The maximum atomic spin moment of crystals that contain germanium and a search for a chosen value

We are looking for a crystal among 12 crystals that contain germanium whose maximum atomic spin moment is 2.3 μB to within 0.1 μB. The maximum atomic spin moment is calculated for one candidate after another, using PBEsol+SOC in VASP 6.6.1. Keep in mind that a different method, PBEsol, was used to relax the crystal structures before these calculations were done.

Earlier calculations already give the density of states near the Fermi level of each candidate, as listed in the following table.

```
candidate   structure  DOS within 0.2 eV of the Fermi level (states/eV per atom)
Fe2CoGe         F-43m                                                      0.487
YFe2Ge2        I4/mmm                                                      0.972
MnCoGe       P6_3/mmc                                                      0.792
Fe6Ge2B         P-62m                                                      0.552
CaCoNiGe2       I-4m2                                                      0.655
CrCo2Ge       Heusler                                                      0.614
Mn3Ge      Cu3Au type                                                      1.122
Mn3Ge2Sn       P6/mmm                                                      0.504
MnCrGe       P6_3/mmc                                                      1.316
Mn3ZnGe2       P6/mmm                                                      0.997
FeGe           P6/mmm                                                      0.808
MnCoRhGe        F-43m                                                      0.298
```

For crystals that contain germanium, earlier results show that the density of states near the Fermi level and the maximum atomic spin moment mostly move in opposite directions, so that a higher density of states near the Fermi level goes with a smaller maximum atomic spin moment. We used this trend to pick the next candidate.

1. Our first choice is CaCoNiGe2, with a calculated maximum atomic spin moment of 0.5 μB.
2. That lies below the target, so we move to MnCoRhGe, which has a lower density of states near the Fermi level of 0.298 states/eV per atom. The calculation gives 3.3 μB.
3. Drawing a straight line through the last two results, we expect the target near a density of states near the Fermi level of 0.425 states/eV per atom. The closest remaining candidate is Fe2CoGe (0.487 states/eV per atom), which yields 2.6 μB.
4. From a linear estimate based on the last two results, a density of states near the Fermi level of about 0.568 states/eV per atom should reach the target. The best match left is Fe6Ge2B, at 0.552 states/eV per atom, which gives 2.3 μB.

That matches the target of 2.3 μB, and so this crystal is the one sought. The search took four runs in total.